## Choosing the biaxial strain in the (001) plane for a set in-plane stress in AlGa5AsP5 (Cm)

The task is to find the biaxial strain in the (001) plane at which AlGa5AsP5 (Cm) has an in-plane stress of -1.76 GPa, within 0.20 GPa. The calculations use LDA in VASP. Results can be obtained at -1, -0.5, +0.5 and +1 % only.

The search begins at +0.5 %, which gives 0.79 GPa.

So far the value is too high. It is known that more stretching needs more tensile stress. This points to -1 % as the next setting. The result is -1.65 GPa.

This is within the tolerance. The search ends.